Finding the pressure at which LiNbO3 (R-3c) reaches a target mean nearest-neighbour distance

Which pressure gives LiNbO3 (R-3c) a mean nearest-neighbour distance of 1.9383 Å, to within 0.0050 Å? This is determined by calculations with PBEsol in Quantum ESPRESSO. Calculations are limited to 0, 4, 8, 12 and 16 GPa.

Run 1, at 12 GPa: 1.8867 Å. The search moves to 4 GPa, because the value is too low and pressure usually brings the atoms closer together. At 4 GPa the result is 1.9372 Å. This is within the tolerance, and the search ends after two runs.